# Which of the crystals that contain iron reaches a given density of states near the Fermi level

This section searches 14 crystals that contain iron for a density of states near the Fermi level of 1.063 states/eV per atom within 0.020 states/eV per atom. Each candidate is calculated in turn with PBE in SIESTA 5.4.2. Each candidate comes with a known mean atomic mass, collected in the table below.

```
candidate,structure,mean atomic mass (u)
Fe3Ni3AsP2,Pm,53
MnFe2Co,Imm2,56
Fe3PdN,Pm-3m,58
FeCo2Ni2,I4/mmm,58
FeCoNi3Pt3,Pmm2,110
Fe2Co,Fmmm,57
FeSiAs,half-Heusler,53
FePdIr6,P4/mmm,164
FeNi,P2/m,57
Sr2Fe2O5,P4/mmm,41
Fe3CoB4,Pm,34
MnFe2Ge,Heusler,60
Fe4Ni,R-3m,56
TiFeCoNi,P4mm,55
```

Earlier results establish a rule that holds for crystals that contain iron: the mean atomic mass and the density of states near the Fermi level mostly rise together. This rule steers the search.

1. The search starts at FeSiAs, whose density of states near the Fermi level is 0.778 states/eV per atom.
2. This is too low, so we turn to a crystal with a higher mean atomic mass: FeCoNi3Pt3, with 110 u, which gives 1.217 states/eV per atom.
3. Since the result is too high, the next candidate has a lower mean atomic mass. We choose MnFe2Ge (60 u) and obtain 1.034 states/eV per atom.

After three runs, the search ends without a match. The results so far and the rule that guides the search place the wanted crystal at a mean atomic mass between 60 u and 110 u, yet none of the untried candidates falls in this range. The closest result is that of MnFe2Ge, at 1.034 states/eV per atom.